The aim is to find the biaxial strain in the (001) plane at which the volume per atom of Si2GeSnO8 (P1) reaches 16.32 Å³, within 0.08 Å³. This is determined by calculations with r2SCAN in VASP. Runs can be performed at -3, -1.5, 0, +1.5 and +3 %, and at no other setting.

At 0 %, the first run yields 16.68 Å³. It is known that stretching a crystal usually gives it more volume. As the value was too high, the search moved to -3 %, and the result was 15.89 Å³. Linear estimation from the last two runs places the target near -1.4 %. The closest available setting, -1.5 %, gives 16.30 Å³. This meets the target within the tolerance. In total, three runs were needed.

The table below lists all runs described above, in the order in which they were made.

| strain (%) | volume per atom (Å³) |
|---|---|
| 0 | 16.68 |
| -3 | 15.89 |
| -1.5 | 16.30 |